Using PBEsol in VASP, the electronic permittivity is calculated candidate by candidate until one of the 10 crystals that contain calcium comes within 0.09 of 4.07.

Earlier calculations give the band gap for every candidate, as listed here.

```
candidate   structure  band gap (eV)
CaH12Br2O6       P321           4.15
CaO         rock salt           3.53
BaCaMgTeO6      F-43m           2.40
Ca2H3NO6        P-62m           2.73
Ca2MgO3         P-3m1           3.92
CaNbNO2          P4mm           1.54
CaC2             C2/m           2.05
CaTe        rock salt           1.35
CaBr2          rutile           4.35
Ca6ZrO8         Fm-3m           3.98
```

Among crystals that contain calcium, a larger band gap has mostly gone with a lower electronic permittivity in earlier results, and the search uses this as a guide.

A first calculation for CaNbNO2 yields an electronic permittivity of 5.40.

Too high. The search turns to Ca2H3NO6, whose band gap of 2.73 eV is larger, and finds 3.08.

By a linear estimate from the last two results, the target corresponds to a band gap of about 2.22 eV. Among those left, CaC2 is nearest with 2.05 eV. It gives 4.08.

With this result, the search has found its crystal.